# Finding a crystal with the right heat capacity at 300 K among crystals of space group I-42m

We want to find, among 14 crystals of space group I-42m, a crystal with a heat capacity at 300 K of 23.92 J/(K·mol of atoms), allowing 0.20 J/(K·mol of atoms) either way. The heat capacity at 300 K is calculated for one candidate after another with PBEsol in VASP. From earlier calculations, we already know the mean nearest-neighbour distance of each candidate. They are listed here.

```
candidate,mean nearest-neighbour distance (Å)
Hf4Si3GeS4,2.5827
Cu2HgSiSe4,2.3789
Al3GaSb4,2.6594
ZrHf3O8,2.0586
Rb3TaO8,1.8680
AlIn3Sb4,2.7322
GaAl3N4,1.8999
Hf4SiGe3S4,2.6076
Rb3NbO8,1.8599
ZnCu2GeSe4,2.3889
Zr3HfO8,2.0683
Na4Mg3ZnAs4,2.7532
Cs2HgSnTe4,3.0367
Rb3VO8,1.8266
```

For crystals of space group I-42m, earlier results suggest that a larger mean nearest-neighbour distance usually goes with a higher heat capacity at 300 K. This helps us decide which candidate to try.

We start with GaAl3N4. The calculation gives 15.93 J/(K·mol of atoms). We are below the target, so we go to Cs2HgSnTe4, whose mean nearest-neighbour distance of 3.0367 Å is larger. This gives 25.32 J/(K·mol of atoms). If the mean nearest-neighbour distance and the result were linked by a straight line, the target would sit at about 2.8672 Å. We choose Na4Mg3ZnAs4, whose mean nearest-neighbour distance of 2.7532 Å is closest, and get 24.21 J/(K·mol of atoms). A linear estimate from the last two results suggests a mean nearest-neighbour distance of about 2.6791 Å. Among the crystals still left, Al3GaSb4 is nearest, at 2.6594 Å. Its result is 23.07 J/(K·mol of atoms). From a linear estimate through the last two points, the target lay near a mean nearest-neighbour distance of 2.7293 Å. The nearest candidate left was AlIn3Sb4, with 2.7322 Å. Its result was 23.89 J/(K·mol of atoms). This lies within the tolerance, so the search ends with this crystal.